Finding a crystal with a given effective hole mass among crystals that contain tin

Goal: one of 15 crystals that contain tin with an effective hole mass of 1.755 mₑ, within 0.030 mₑ. Candidates are calculated singly with GLLB-SC in GPAW. The crystal structures used here had been relaxed beforehand with PBE+D3(BJ).

From earlier calculations I already have the band gap for every candidate:

```
candidate         band gap (eV)
PtSnSe2S2 (C2/m)            0.5
HfSnS4 (P3m1)               2.0
Ba2SnPbF8 (P4mm)            5.6
SnPbI4 (P2/m)               3.1
HfSn2S6 (C2/m)              1.4
HfSn4S10 (P-3m1)            2.1
Hf3SnS8 (P-3m1)             1.8
HfSn2Se6 (C2/m)             0.5
Pt2SnS6 (P-31m)             1.4
HfSnS4 (P-3m1)              1.9
HfSnSe2S2 (P3m1)            1.3
HfSnSe4 (P-3m1)             0.9
ZrSnSe3S (P3m1)             1.1
Zr2PtSnS8 (C2/m)            1.1
PtSn2Se4S2 (Cm)             0.5
```

Among crystals that contain tin, a larger band gap has mostly gone with a larger effective hole mass in earlier results, and this guides my choice.

I start with HfSnS4 (P3m1), which gives 1.046 mₑ. Below the target. A crystal with a larger band gap comes next, Ba2SnPbF8 with 5.6 eV, giving 1.748 mₑ. This meets the target: Ba2SnPbF8 has 1.748 mₑ, found in two runs.